The question taken up next concerns LiNbO3 (R3c): which share of Nb replaced by Te gives it a maximum gap near the Fermi level of 3.957 eV, to within 0.100 eV? It is settled by calculations with SCAN in VASP 6.6.1. Relaxation of the crystal structures had been carried out with r2SCAN before the present calculations. Calculations are available at 0, 7.14, 12.5 and 25 % and at no other settings.

The first run, at 12.5 %, gives 2.133 eV.

This is too low. Since a single run does not show in which direction to move, a second run is made at 25 %. It gives 2.059 eV.

Because that step led away from the target, the next run goes to the other side, at 7.14 %. It gives 2.290 eV.

That step was in the right direction, though too short. Going on to 0 % gives 3.981 eV.

With this result inside the tolerance, the search stops here, having taken four runs.